### Selecting among crystals of space group Cm by maximum zone-centre phonon frequency without LO shift

The question is which of 11 crystals of space group Cm has a maximum zone-centre phonon frequency without LO shift of 586 cm⁻¹, within 30 cm⁻¹. The maximum zone-centre phonon frequency without LO shift is calculated for one candidate at a time, with PET-OMAD-S in UPET.

The table below lists the mean atomic mass of each candidate. These values are already known.

<table>
<tr><th>candidate</th><th>mean atomic mass (u)</th></tr>
<tr><td>Si2GeSnC2</td><td>45</td></tr>
<tr><td>In2Ag2Si</td><td>95</td></tr>
<tr><td>YSc4InN6</td><td>39</td></tr>
<tr><td>Zr2HfWC4</td><td>74</td></tr>
<tr><td>Ga3In3Sb4As2</td><td>99</td></tr>
<tr><td>GaIn4BSb6</td><td>106</td></tr>
<tr><td>SiGe3Sn2N8</td><td>43</td></tr>
<tr><td>Cu2HgGeTeSeS2</td><td>84</td></tr>
<tr><td>Zr3HfC2N2</td><td>63</td></tr>
<tr><td>TaNb2VS10</td><td>53</td></tr>
<tr><td>AlInBN3</td><td>32</td></tr>
</table>

Earlier results for crystals of space group Cm help here. In them, mean atomic mass and maximum zone-centre phonon frequency without LO shift mostly move in opposite directions. The choice of candidate follows from this. First, SiGe3Sn2N8 is calculated. Its maximum zone-centre phonon frequency without LO shift is 862 cm⁻¹. The value is too high. We therefore choose a crystal with a higher mean atomic mass. That crystal is Zr2HfWC4, with 74 u. It gives 685 cm⁻¹. By a straight line through the last two results, the target lies near a mean atomic mass of 91 u. We take In2Ag2Si, whose mean atomic mass of 95 u is closest among those left. It gives 198 cm⁻¹. A straight line through the last two results puts the target at a mean atomic mass of about 78 u. Among the remaining candidates, Cu2HgGeTeSeS2 comes nearest, at 84 u. It gives 316 cm⁻¹. The search ends here without a match. The results so far, together with the rule that guided the search, place the wanted mean atomic mass between 74 u and 84 u. None of the untried candidates has a mean atomic mass in that range. The closest result was that of Zr2HfWC4, at 685 cm⁻¹.